Finding the share of Be replaced by Al that gives BeNi (CsCl type) a chosen mean nearest-neighbour distance

For BeNi (CsCl type) we are looking for the share of Be replaced by Al that gives a mean nearest-neighbour distance of 2.505 Å, with a tolerance of 0.010 Å. The calculations use PBE in VASP 6.6.1. The settings we can run are 0, 33.3, 66.7 and 100 %, and those are the only ones available to us.

The first run is at 0 %, and it gives 2.260 Å. Starting at the edge of the available settings gave a value below what we want. Nothing lies past that edge, so the search can only continue inward, with 66.7 %. That run gives 2.400 Å. The last step helped but didn't go far enough. At 100 %, further along, we get 2.505 Å. That falls within the tolerance, so we are done.